CaF2 (fluorite): share of Ca replaced by Mg needed for a chosen lattice parameter a

This search looks for the share of Ca replaced by Mg that brings the lattice parameter a of CaF2 (fluorite) to 4.9620 Å, within 0.0300 Å, using PW91 in VASP 6.6.1. The settings open to us are limited to 0, 25, 50, 75 and 100 %.

At 25 % the result is 5.3709 Å. Too high. With one point the direction is unknown, so the next run is at 0 %, giving 5.4901 Å. The last change moved away from the target, so 50 %, on the other side, is next and gives 5.2467 Å. Moving further in the same direction, to 75 %, gives 5.1173 Å. The last change moved toward the target without reaching it, so 100 % is next and gives 4.9760 Å. Target reached within the tolerance after five runs, so no further runs are needed.